Which of the crystals that contain neodymium has the wanted transverse speed of sound?

Which of 12 crystals that contain neodymium has a transverse speed of sound of 2.51 km/s, within 0.08 km/s? We calculate the transverse speed of sound for one candidate at a time with MACE-MPA-0 in MACE 0.3.16.

The mean atomic mass of each candidate is already known and is listed below.

```
candidate    structure  mean atomic mass (u)
NdMn6Si3Ge3       P3m1                 59.69
NdSe         rock salt                111.61
Nd2AlGaO6          R-3                 48.12
NdMn6SiGe5       P-6m2                 66.55
NdGaGe           P-6m2                 95.53
NdAuPb          P6_3mc                182.80
CsNdNi4As4        C2/m                 81.16
NaNdZr2O6        Fm-3m                 44.57
Nd2TiAlO6       P4/mmm                 45.93
LaNd              R-3m                141.57
NdS          rock salt                 88.15
NdAlAu        P6_3/mmc                122.73
```

For crystals that contain neodymium, earlier results suggest that the transverse speed of sound is mostly lower where the mean atomic mass is higher. We let this guide the search.

The first candidate is LaNd, and its transverse speed of sound comes out as 1.67 km/s.

That is too low, so next comes a crystal with a lower mean atomic mass: NdSe, whose mean atomic mass is 111.61 u. It gives 1.97 km/s.

Going by a linear estimate through the last two results, the target lies at a mean atomic mass near 57.68 u. Among the remaining crystals, NdMn6Si3Ge3 is closest with 59.69 u, and it gives 3.44 km/s.

A straight line through the last two results puts the target at a mean atomic mass of about 92.54 u. Of the candidates left, NdGaGe comes nearest (95.53 u), and it gives 2.55 km/s.

The value agrees with the target within the tolerance, and the search is complete after four runs.